There are 8 crystals that contain aluminium to choose from, and the aim is a density of states near the Fermi level of 0.4 states/eV per atom, within 0.1 states/eV per atom. Each candidate's density of states near the Fermi level is computed separately at the MGGAC level in VASP. The calculations start from structures that had been relaxed with r2SCAN.

The candidates, together with their mean atomic mass, already known, are set out below.

```
candidate             mean atomic mass (u)
AlGaNi2 (Heusler)                    53.52
AlP (NiAs type)                      28.98
AlMoO4 (Cmmm)                        31.15
Al2GaSbN2 (Cm)                       45.58
AlGaCo2 (Heusler)                    53.64
Al3Cu2 (P-3m1)                       41.61
Al2Co (antifluorite)                 37.63
AlGaRu2 (Heusler)                    74.71
```

The choice is guided by earlier results for crystals that contain aluminium, in which the density of states near the Fermi level is mostly higher where the mean atomic mass is higher. Starting with AlMoO4, one obtains a density of states near the Fermi level of 0.2 states/eV per atom. This is too low, so a crystal with a higher mean atomic mass is taken next: Al3Cu2, whose mean atomic mass is 41.61 u. It gives 0.2 states/eV per atom. To raise the result, a candidate with a higher mean atomic mass is needed, and AlGaNi2 (53.52 u) is calculated next, giving 0.4 states/eV per atom. The result agrees with the target of 0.4 states/eV per atom to within the tolerance, so this crystal is the one required.